I wanted one of 13 crystals of three elements with a maximum zone-centre phonon frequency without LO shift of 806.14 cm⁻¹, within 20.00 cm⁻¹. The candidates were calculated one by one with PBEsol in SIESTA.

Earlier calculations give the following mean nearest-neighbour distance for the candidates:

```
candidate  structure  mean nearest-neighbour distance (Å)
Li2PdSe2        Immm                                 2.49
NbRuO4         I-4m2                                 2.00
SiPbC2           R3m                                 1.98
ZnPbTe2         R-3m                                 2.98
TaPbS2      P6_3/mmc                                 2.58
MgGeN2          P3m1                                 1.89
AgAuO         P4/mmm                                 2.23
Ag3PO4         P-43n                                 1.87
SiGe2Pb        P-4m2                                 2.53
Zr2CoCu           Pm                                 2.63
AlGa2Sb3       I-4m2                                 2.67
Al2NiRu       P4/mmm                                 2.54
LaLuO3          P3m1                                 2.27
```

The earlier results for crystals of three elements point to a trend: a larger mean nearest-neighbour distance mostly goes along with a lower maximum zone-centre phonon frequency without LO shift. That's what guides the choice here.

1. The first calculation is for AgAuO. It gives 450.97 cm⁻¹.
2. Since the result is below the target, I picked a crystal with a smaller mean nearest-neighbour distance, Ag3PO4 with 1.87 Å, and got 940.17 cm⁻¹.
3. A straight-line fit to the last two points suggests a mean nearest-neighbour distance of about 1.97 Å. That makes SiPbC2 (1.98 Å) the best remaining pick, and it comes out at 810.35 cm⁻¹.

This crystal fits 806.14 cm⁻¹, which means the search is over after three runs.